### Finding the pressure that gives BaMgBiCl (P4/nmm) a chosen volume per atom

At which pressure does the volume per atom of BaMgBiCl (P4/nmm) come to 34.9 Å³, within 0.1 Å³? Calculations with MACE-MPA-0 in MACE answer this. Runs are available only at the following settings: 0, 0.5, 1 and 1.5 GPa.

A first run at 0 GPa yields 37.1 Å³. At this point the value is too high. We know that pressure lowers the volume per atom. Following that, the next choice is 0.5 GPa, and the result is 36.3 Å³. A straight line through the last two runs reaches the target at about 1.37 GPa. The nearest available setting is 1.5 GPa, which gives 34.9 Å³. The result lies within the tolerance, and the search is finished.